Calculations at the optB88-vdW level in VASP were used to locate the biaxial strain in the (010) plane at which PdSe2 (P2_1/c) attains a density of 6.84 g/cm³, to within 0.02 g/cm³. Runs can be carried out only at -3, -2, -1 and 0 %, with no intermediate settings.

Starting at 0 %, we obtain 6.53 g/cm³. With the current value too low, the choice of the next setting follows from the fact that stretching a crystal usually lowers its density. Accordingly, -1 % is calculated next and yields 6.63 g/cm³.

A straight line through the last two runs reaches the target at about -3.1 %. The nearest available setting is -3 %, which gives 6.84 g/cm³. After three runs, the setting -3 % yields 6.84 g/cm³, which satisfies the target of 6.84 g/cm³.